Task: among 9 crystals that contain molybdenum, find one with a maximum zone-centre phonon frequency without LO shift of 286 cm⁻¹ ± 30 cm⁻¹. Candidates are calculated one by one with LDA in the unnamed plane-wave code. Known mean atomic masses of the candidates:

```
candidate,mean atomic mass (u)
AlCo2Mo (Heusler),60.2
InMo3Te3 (P6_3/m),112.2
MoSe2 (P6_3/mmc),84.6
MoO2 (rutile),42.6
CrMoO6 (P42_12),30.5
InMo3S3 (P6_3/m),71.3
InMo3Se3 (P6_3/m),91.4
MoTeO6 (P4/mbm),39.9
MoC (WC type),54.0
```

Earlier results for crystals that contain molybdenum show that those with a higher mean atomic mass mostly have a lower maximum zone-centre phonon frequency without LO shift. This trend, which holds for crystals that contain molybdenum, was used to guide the choice.

MoO2 is calculated first: 735 cm⁻¹. This is too high, so a crystal with a higher mean atomic mass is taken next: MoSe2, with 84.6 u. It gives 357 cm⁻¹. Linear estimate: mean atomic mass about 92.5 u. The closest remaining candidate is InMo3Se3, at 91.4 u. Result: 303 cm⁻¹. This crystal is the one sought, and the search ends here.